The question is which of 10 point defects in crystals that contain arsenic reaches a change in volume per atom of 2.17 %, to within 0.10 %. Each candidate is calculated in turn using r2SCAN in the unnamed plane-wave code.

The table below lists the distance to the site's neighbours of every candidate, taken from earlier calculations.

\begin{tabular}{lrrr}
\hline
candidate & crystal structure & defect & mean distance to neighbours (Å) \\
\hline
In4SbAs2P & P3m1 & Ge-doped, cell of 32 atoms & 2.60 \\
Al5As2P3 & I-4m2 & Si-doped, cell of 50 atoms & 2.37 \\
AlGa2SbAs2 & P3m1 & 25\% Zn & 2.58 \\
Al2GaAs2P & Cm & 16.7\% Te & 2.68 \\
Ga3SbAs2 & P3m1 & S-doped, cell of 24 atoms & 2.50 \\
AlGaIn2As2P2 & Fmm2 & Sn-doped, cell of 32 atoms & 2.63 \\
Al3InBAs5 & R3m & Ga-doped, cell of 40 atoms & 2.42 \\
Ca3Ag3SbAs2 & P-62m & Au-doped, cell of 54 atoms & 3.18 \\
Rb3As & P6\_3/mmc & Ge-doped, cell of 24 atoms & 3.84 \\
SrNiAgAs2 & I-4m2 & 10\% P, +2\% biaxial strain in the (001) plane & 2.39 \\
\hline
\end{tabular}

Among point defects in crystals that contain arsenic, a larger distance to the site's neighbours has mostly come with a larger change in volume per atom in earlier results. The search used this to decide which candidate to try.

The first calculation, for AlGa2SbAs2 with 25% Zn, gives -1.02 %. The result is below the target, so we choose a crystal with a larger distance to the site's neighbours, namely Ge-doped Rb3As (3.84 Å). It gives 2.14 %. The result matches the target of 2.17 % within the tolerance, so this crystal is the one sought.